Here we search for the strain along [010] under uniaxial stress at which the uniaxial stress of Co2IrRu (C2/m) equals -4.965 GPa to within 0.700 GPa, using PBE in VASP 6.6.1. The workflow supports runs at -1.6, -0.8, +0.8 and +1.6 % and at no other settings.

At -0.8 %, the first run gives -3.344 GPa.

With the value too high at this point, the physics helps: more stretching needs more tensile stress. Following that, the next setting is -1.6 %, which gave -6.979 GPa. The search ends without a match. Results for -1.6 % and -0.8 %, two neighbouring settings, fall on either side of -4.965 GPa, and neither is close enough. The nearest is -0.8 %, which gave -3.344 GPa. Interpolating linearly between them gives about -1.16 % for the target.